This experiment searches 12 chlorine-doped crystals for a change in volume per atom of 8.6 %, allowing 0.4 % either way. Each candidate is calculated separately with r2SCAN, using VASP.

The distance to the site's neighbours of each candidate is known from earlier calculations and is listed in the table below.

```
candidate   crystal structure                      defect  mean distance to neighbours (Å)
MoB2                   P6/mmm  Cl-doped, cell of 24 atoms                            2.392
ZrHf3O8                  P2/m  Cl-doped, cell of 24 atoms                            2.502
WC                    WC type  Cl-doped, cell of 36 atoms                            2.318
Cd2TeSe                  P3m1  Cl-doped, cell of 36 atoms                            2.893
CdSn2Te2Se               P3m1  Cl-doped, cell of 24 atoms                            3.079
NaCa2TlI6                Amm2  Cl-doped, cell of 30 atoms                            3.069
BaRuO3               P6_3/mmc  Cl-doped, cell of 30 atoms                            2.397
GeO2                 P4_2/mnm  Cl-doped, cell of 24 atoms                            2.275
MgZn5O6                  C222  Cl-doped, cell of 24 atoms                            2.377
SrCa4S5                  R-3m  Cl-doped, cell of 30 atoms                            2.980
VTl3Se4                 I-43m  Cl-doped, cell of 32 atoms                            2.262
MoP                   WC type  Cl-doped, cell of 36 atoms                            2.503
```

Among chlorine-doped crystals, a larger distance to the site's neighbours has mostly gone together with a smaller change in volume per atom in earlier results. The search uses this as a guide. The first candidate is Cl-doped NaCa2TlI6, with a change in volume per atom of -1.7 %. The value is too low. We move to a smaller distance to the site's neighbours and take Cl-doped GeO2 (2.275 Å), which gives 8.6 %. This value satisfies the tolerance, and the search among the crystals stops with this one.